## Locating the pressure at which Na2PdC2 (P-3m1) attains a given mean nearest-neighbour distance

The task is to find the pressure that brings the mean nearest-neighbour distance of Na2PdC2 (P-3m1) to 1.890 Å within 0.005 Å. To this end, calculations were performed with PBEsol in GPAW 26.7.0. Calculations can be carried out only at the following settings: 0, 2.5, 5 and 10 GPa.

The initial run was made at 2.5 GPa and produced 1.914 Å. The value obtained so far is too high. Since pressure usually brings the atoms closer together, the next run was made at 10 GPa, which gives 1.849 Å.

A linear estimate from the last two results places the target at about 5.3 GPa. The run was made at 5 GPa, the closest setting available, and yielded 1.889 Å. This value agrees with the target of 1.890 Å within the tolerance, and the search ends here.